Here we look for a strain along [111] under uniaxial stress that brings the volume per atom of AlB3N4 (P-43m) to 6.963 Å³. The tolerance is 0.010 Å³. The runs use PBEsol+D3(BJ) in GPAW 26.7.0. Pick from 0, +1.5, +3 and +4.5 %. Those are the only settings we can run.

First run: at 0 %, we get 6.889 Å³.
With the value too low, we look to what we know: stretching a crystal usually gives it more volume. This points to +3 %, which gives 7.036 Å³.
From the last two runs, a linear estimate puts the target at about +1.5 %. We take +1.5 %, the closest available. It gives 6.962 Å³.
The search ends here, after three runs, since this result meets the target within the tolerance.